A series of MACE-MPA-0 calculations in MACE was undertaken to establish the biaxial strain in the (10-10) plane at which the mean nearest-neighbour distance of Al2GaInO6 (R3) lies within 0.002 Å of 1.907 Å. The available settings are limited to -3.6, -2.4, -1.2 and 0 %, and calculations at intermediate values are not possible.

The initial run was made at 0 % and produced 1.925 Å.

Because stretching a crystal usually moves its atoms apart, a value that is too high indicates which side of the range to pursue. The run at -2.4 % was chosen on that basis and yields 1.900 Å.

On a straight-line estimate through the last two results, the target lies at about -1.7 %. The next run was therefore made at -1.2 %, the nearest possible setting, and gave 1.912 Å.

No setting was found. The settings -2.4 % and -1.2 % are neighbours, and their results enclose the target of 1.907 Å, but each lies outside the tolerance. The result of -1.2 %, 1.912 Å, is the closer one. By linear interpolation, the target corresponds to approximately -1.7 %.

The table below gives the complete record of runs, arranged in the order in which they were made.

```
strain (%)  mean nearest-neighbour distance (Å)
0                                         1.925
-2.4                                      1.900
-1.2                                      1.912
```